## Biaxial strain in the (10-10) plane as a means of setting the maximum zone-centre phonon frequency without LO shift of CdHgS2 (P3m1)

At what biaxial strain in the (10-10) plane does the maximum zone-centre phonon frequency without LO shift of CdHgS2 (P3m1) reach 285 cm⁻¹, within 1 cm⁻¹? We answer this with PBEsol calculations in VASP 6.6.1. Runs are limited to 0, +0.8, +1.6 and +2.4 %, and no intermediate settings are available.

Starting at +2.4 %, we obtain 281 cm⁻¹. At the extreme setting used first, the value was too low. Settings on one side are therefore the only ones left, and +1.6 % was tried next. It gave 284 cm⁻¹. The target value is thus reached within the tolerance, and the search ends at this point.